I went looking among 14 crystals of space group R-3 for one with a band gap of 4.6 eV (tolerance 0.3 eV), running VASP with G0W0@PBE on one candidate after another. All structures had been relaxed with PBEsol first, and I used them as they were. Here are the candidates with their mean atomic mass, which I had beforehand:

```
candidate  mean atomic mass (u)
Y2AlGaO6                  37.05
MgTiB2O6                  18.98
NaPF6                     20.99
SiSn3O8                   42.68
MgSiO3                    20.08
AlInB2O6                  25.94
MgZrB2O6                  23.31
Ba2TaBiO6                 76.06
MgHfB2O6                  32.04
Li2NbSbO6                 32.45
Al3GaO6                   24.67
AlGaF6                    26.34
LiNbF6                    26.73
ScInO3                    41.55
```

From what we already know about crystals of space group R-3, a smaller band gap usually comes with a higher mean atomic mass. That guided the next pick.

I started with Al3GaO6, whose band gap came out at 7.3 eV. Too high. Next I took Y2AlGaO6, whose mean atomic mass is higher (37.05 u), and got 6.9 eV. That was too high. I tried SiSn3O8 next, with a mean atomic mass of 42.68 u, which is higher, and found 2.6 eV. Joining the last two results with a straight line, I expected the target at a mean atomic mass of roughly 40.06 u. So I took ScInO3 (41.55 u) and got 4.5 eV. So this one fits, and I did not need to look further.